### Screening crystals that contain tellurium for a given maximum zone-centre phonon frequency without LO shift

Which of 12 crystals that contain tellurium has a maximum zone-centre phonon frequency without LO shift of 418.06 cm⁻¹, within 10.00 cm⁻¹? Candidates are calculated one at a time with PET-MAD-S 1.6 in UPET.

The table below lists the mean nearest-neighbour distance of each candidate, taken from earlier calculations.

| candidate | structure | mean nearest-neighbour distance (Å) |
|---|---|---|
| Cd5PbTe6 | C2/m | 3.0543 |
| Ta4AlTe4Se4 | F-43m | 2.5505 |
| LiAl2AgTe4 | I-4 | 2.6658 |
| GeSnBi2Te5 | Cm | 2.9412 |
| MoTe2S9 | Cmmm | 2.3428 |
| InTe | rock salt | 3.1178 |
| Mg2Cd4Te5Se | Pmm2 | 2.7766 |
| Mg3Te2Se | C2/m | 2.8477 |
| Zn5Cd2Te7 | R3m | 2.6696 |
| MgPb2TeSe2 | P-3m1 | 2.9896 |
| AlGaCu2Te4 | I-4 | 2.5947 |
| Ga2TeS | Fmmm | 2.6147 |

For crystals that contain tellurium, earlier results indicate that the maximum zone-centre phonon frequency without LO shift is mostly lower when the mean nearest-neighbour distance is larger. This rule guided the next choice.

For the first candidate, LiAl2AgTe4, the result is 328.73 cm⁻¹. The value is below the target, and MoTe2S9, with a smaller mean nearest-neighbour distance of 2.3428 Å, is tried next. It gives 423.42 cm⁻¹. This crystal is therefore the one that was looked for.